Which pressure gives Hf3Nb3Al2C4 (P3m1) the wanted mean nearest-neighbour distance

To find the pressure that gives Hf3Nb3Al2C4 (P3m1) a mean nearest-neighbour distance of 2.2964 Å within 0.0010 Å, I ran PBEsol calculations in VASP. Settings other than 0, 2, 4, 6 and 8 GPa cannot be run.

Run one, at 0 GPa: 2.3189 Å. The value so far is too high. Since pressure usually brings the atoms closer together, the next run was 2 GPa, which gave 2.3120 Å.

From a straight line through the last two points, the target falls at about 6.5 GPa. At 6 GPa, the nearest setting, the result is 2.2990 Å. Since the last step helped but not enough, the next setting is 8 GPa, which gives 2.2929 Å. Between the neighbouring settings 6 GPa and 8 GPa, the result crosses 2.2964 Å, but neither one is within the tolerance. So no available setting meets the target. The closest result is 2.2990 Å, from 6 GPa. Linear interpolation puts 2.2964 Å at about 6.9 GPa.